Which of 10 crystals that contain chlorine had a density of 2.8 g/cm³, within 0.1 g/cm³? The density was calculated for one candidate at a time with MACE-MPA-0 in MACE 0.3.16.

For each candidate, the mean atomic mass was known beforehand:

| candidate | structure | mean atomic mass (u) |
|---|---|---|
| Y2PBrCl2 | Pmmm | 59.93 |
| Cs3BiCl6 | Fm-3m | 82.04 |
| LiAg3Cl4 | C2/m | 59.04 |
| La3LuCl4O4 | I4mm | 66.46 |
| K2MoBr3Cl3 | R3m | 57.80 |
| K6BrCl5 | P2/m | 40.98 |
| K3ICl2 | P-6m2 | 52.52 |
| Rb4FeSbCl12 | P4/mmm | 52.49 |
| CsLuBr2Cl2 | R3m | 89.76 |
| NaLiBrCl | R3m | 36.32 |

For crystals that contain chlorine, earlier results suggested that a higher mean atomic mass usually meant a higher density, so the search followed that lead. First came Y2PBrCl2, and its density turned out to be 3.5 g/cm³. Since the value was above the target, Rb4FeSbCl12 was tried next, with a lower mean atomic mass of 52.49 u. The result was 2.8 g/cm³. With that result, the search had found its crystal after two runs.